We look for the share of Cl replaced by I that gives Rb2HfCl6 (Fm-3m) a formation energy of −1.8337 eV/atom, to within 0.0300 eV/atom, using PBE in CP2K 2026.2. The only settings we can calculate are 0, 33.3, 50, 83.3 and 100 %.

The run at 0 % gives −2.0624 eV/atom. Since the first run already uses an extreme setting and its value is too low, the search can only move one way. 33.3 % is next and gives −1.8263 eV/atom. That is within the tolerance. The search takes two runs in total. An interpolation between the runs puts an exact −1.8337 eV/atom near 32.3 %.